Picking one of the point defects in crystals that contain cadmium by its maximum gap near the Fermi level

Among 13 point defects in crystals that contain cadmium, we want one whose maximum gap near the Fermi level is 1.0 eV, within 0.1 eV. The maximum gap near the Fermi level comes from r2SCAN calculations in the unnamed plane-wave code, one crystal at a time.

Earlier calculations give the change in volume per atom of each candidate. The table lists them.

| candidate | crystal structure | defect | change in volume (%) |
|---|---|---|---|
| Zn5CdTe6 | Cm | S-doped, cell of 24 atoms | -2.9 |
| MgCd2Se3 | Cmc2_1 | Cu-doped, cell of 24 atoms | -2.0 |
| Cd3SeS2 | I-4m2 | Br-doped, cell of 30 atoms | 1.9 |
| CdSiAs2 | I-42d | 25% Ga | -1.2 |
| Mg2Zn3CdO6 | Cm | Y-doped, cell of 36 atoms | 3.2 |
| Cd4Te3S | Pmm2 | Al-doped, cell of 32 atoms | -0.2 |
| Mg2ZnCdO4 | Pmm2 | Bi-doped, cell of 32 atoms | 5.7 |
| Zn2Cd2SeS3 | P3m1 | Br-doped, cell of 32 atoms | 3.3 |
| CdHgS2 | Pna2_1 | P-doped, cell of 32 atoms | -0.2 |
| Cd6Se5S | R3 | Au-doped, cell of 24 atoms | -0.9 |
| Mg2Cd3Se4S | Imm2 | Cl-doped, cell of 30 atoms | 1.5 |
| CdSiSnO5 | C2/c | In-doped, cell of 32 atoms | 3.9 |
| Mg2Cd2Te3Se | C2 | 5.56% Sb | 0.0 |

Earlier results for point defects in crystals that contain cadmium show a pattern. Those with a larger change in volume per atom mostly have a larger maximum gap near the Fermi level. This guides our choice.

The search begins with In-doped CdSiSnO5, which gives 2.0 eV.

The result is too high. Next comes a crystal with a smaller change in volume per atom. We take Au-doped Cd6Se5S (-0.9 %) and get 0.6 eV.

We draw a straight line through the last two results. It points to a change in volume per atom of about 0.5 %. The closest remaining crystal is Mg2Cd2Te3Se with 5.56% Sb (0.0 %). Its result is 1.2 eV.

Too high. We move to a smaller change in volume per atom and choose Al-doped Cd4Te3S, whose change in volume per atom is -0.2 %. The result is 1.0 eV.

This is the crystal we were looking for.